Which share of Sr replaced by Ca gives Sr6GeSnO2 (P4/mmm) a bulk modulus of 43.70 GPa? We accept any result within 0.60 GPa. To find out, we run SevenNet-0 calculations in SevenNet. Only the following settings can be chosen for a run: 16.7, 66.7, 83.3 and 100 %.

At 83.3 %, the first calculation yields 52.99 GPa. We are too high. A single run cannot show the right direction. The second run, at 100 %, gives 55.88 GPa.

A linear estimate from the last two runs points to about 30 %. We cannot use that exact value. The closest setting is 16.7 %, and it gives 43.96 GPa. This is within the tolerance. So the search stops here.

Let us gather all the runs in one place. The table below shows them in the order they were made.

```
share replaced (%),bulk modulus (GPa)
83.3,52.99
100,55.88
16.7,43.96
```